Worked example: a target mean nearest-neighbour distance among crystals of space group R3m

Exercise: which of 10 crystals of space group R3m has a mean nearest-neighbour distance of 1.914 Å, within 0.030 Å? The mean nearest-neighbour distance is calculated with PET-OMAD-S in UPET 0.3.1, one candidate at a time.

Each candidate's mean atomic mass is available from the start:

| candidate | mean atomic mass (u) |
|---|---|
| Sc2B3N5 | 19 |
| Ga4BAs5 | 66 |
| Hf3Ge5Sn2 | 114 |
| VTlC2 | 70 |
| TiCdSb2 | 101 |
| Sc2GaIn2N5 | 46 |
| CdPbTeS | 120 |
| W2Si3C5 | 51 |
| Ta2Nb2C3 | 83 |
| Zn3Pt3Ge2 | 116 |

Guide: in earlier results for crystals of space group R3m, the mean nearest-neighbour distance is mostly larger where the mean atomic mass is higher.

1. We start with Hf3Ge5Sn2: 2.620 Å.
2. This is too high, so a crystal with a lower mean atomic mass comes next: W2Si3C5, with a mean atomic mass of 51 u. It gives 1.925 Å.

This crystal meets the tolerance and ends the search.